Setting the strain along [001] under uniaxial stress to reach a wanted minimum optical phonon frequency for CoSi2 (fluorite)

The task: find the strain along [001] under uniaxial stress at which CoSi2 (fluorite) has a minimum optical phonon frequency of 287 cm⁻¹, give or take 1 cm⁻¹. Each trial is a PET-MAD-S 1.6 calculation run in UPET. The available settings are limited to -0.75, 0, +0.75 and +1.5 %.

At 0 %, the first calculation gives 302 cm⁻¹. Too high so far. To see which way the value moves, we make a second run at +1.5 %, which gives 287 cm⁻¹. We are within the tolerance now, and the search stops.